Using VASP at the PBEsol level, we search for the biaxial strain in the (001) plane at which Ca4Sb2O (I4/mmm) attains a minimum direct gap of 1.05 eV, to within 0.01 eV. The settings considered here are limited to -3, -2, -1 and 0 %.

A first run is performed at 0 % and gives 1.08 eV. The starting setting lay at the end of the available range and produced a value that was too high. Only settings on one side are thus admissible, and −1 %, tested next, gives 1.05 eV. Agreement with 1.05 eV is thus achieved within the tolerance, concluding the search after two runs.